Adjustment of the strain along [001] under uniaxial stress to reach a chosen volume per atom for MgZnSi2N4 (P2_1)

This workflow searches for the strain along [001] under uniaxial stress that brings the volume per atom of MgZnSi2N4 (P2_1) to 10.629 Å³ (tolerance 0.010 Å³). Each run is a PBE calculation in VASP. Calculations can be carried out only at -4.5, -3, -1.5 and 0 %, so any answer is restricted to these settings.

The search begins with a run at 0 %. The result is 10.700 Å³. Because stretching a crystal usually gives it more volume and the current value is too high, the workflow selects −3 % as the next setting. It returns 10.551 Å³. A linear estimate from the last two results puts the target at roughly −1.4 %, so the next run is at −1.5 %. It gives 10.627 Å³. At −1.5 % the result, 10.627 Å³, lies within tolerance of the target of 10.629 Å³, and the search ends after three runs.